### A search over share of Ni replaced by Ag for a chosen mean nearest-neighbour distance of AlNi (CsCl type)

The aim was to find the share of Ni replaced by Ag at which the mean nearest-neighbour distance of AlNi (CsCl type) reached 2.5881 Å, within 0.0100 Å. This was done with PBEsol calculations in the unnamed plane-wave code. Only the settings 0, 25, 50, 87.5 and 100 % were available for the runs.

A first run was made at 50 % and gave 2.6134 Å. The value lay above the target, but one run did not indicate the direction of change. A second run at 100 % gave 2.7632 Å.

Reversing the direction of the last step, a run at 25 % gave 2.5492 Å. The target of 2.5881 Å lay between the results for 25 % and 50 %, which were neighbouring settings, but neither result was within the tolerance. The closer of the two was 50 %, with 2.6134 Å. A straight line between the two results reached the target at about 40 %.